### Finding the strain along [0001] under uniaxial stress that gives LuF3 (P-3m1) a target mean nearest-neighbour distance

The question is at which strain along [0001] under uniaxial stress the mean nearest-neighbour distance of LuF3 (P-3m1) reaches 2.201 Å, within 0.002 Å. This is answered by calculations with PBE+D3 in CP2K. Apart from -3.6, -2.4, -1.2 and 0 %, no settings are accessible to the runs.

The initial run was done at 0 % and yields 2.225 Å.

The value so far is too high. Since stretching a crystal usually moves its atoms apart, the next run uses −2.4 %, which gives 2.201 Å. With this, the tolerance is satisfied and the search was stopped.